The question addressed is which biaxial strain in the (010) plane gives WPb3BrClO5 (Cmcm) a mean nearest-neighbour distance of 2.249 Å to within 0.001 Å. The answer comes from a series of PBE calculations in the unnamed code. No runs can be made between the listed settings, which are -3, -2, -1 and 0 %.

A first calculation at 0 % yields 2.268 Å. It is known that stretching a crystal usually moves its atoms apart. With the value so far too high, the workflow continues on the side this indicates and calculates −1 %, which yields 2.262 Å. A linear estimate based on the last two runs gives about −3.2 %, and the run at the nearest available setting, −3 %, results in 2.249 Å. After three runs, the setting −3 % gives 2.249 Å, close enough to 2.249 Å to end the search.